Which of the crystals of three elements has the wanted band gap

Here we look for a crystal among 13 crystals of three elements with a band gap of 0.98 eV, within 0.20 eV, calculating the band gap with HSE06@PBE in GPAW 26.7.0 candidate by candidate. Each crystal structure had first been relaxed with PBEsol, and these calculations build on that.

For every candidate, the mean atomic mass is known in advance. Here it is:

```
candidate           mean atomic mass (u)
BaSnO2 (P2_1/c)                       72
Cd3HgSe4 (Pm)                        107
LaAgF4 (R-3m)                         54
Al3AsP2 (I-4m2)                       36
Cs4BrCl3 (Im-3m)                      90
Zn2CdSe3 (P6_3mc)                     80
Rb2SnF6 (P-3m1)                       45
Na2SiO3 (Cmc2_1)                      20
LuY3O6 (R3)                           54
TaNbSe5 (P2/m)                        96
Cd4SiS6 (Cc)                          61
CsInCl4 (P4_2/nmc)                    65
Ba5As3H (P6_3/mcm)                   101
```

For crystals of three elements, earlier results point to a simple pattern: the mean atomic mass and the band gap tend to move in opposite directions. A higher mean atomic mass mostly means a smaller band gap, and the choice follows from that.

Starting with Al3AsP2, the calculation gives 2.16 eV. To bring the value down, a crystal with a higher mean atomic mass is needed. Rb2SnF6, with a mean atomic mass of 45 u, gives 7.77 eV. Rb2SnF6 breaks the rule of thumb, moving away from the target. So the mean atomic mass is only a rough guide, and the search goes on from here. Since the result is above the target, a crystal with a higher mean atomic mass comes next. Cd3HgSe4, at 107 u, gives 1.01 eV. The result falls within the tolerance, so this crystal is the answer and no more candidates need checking.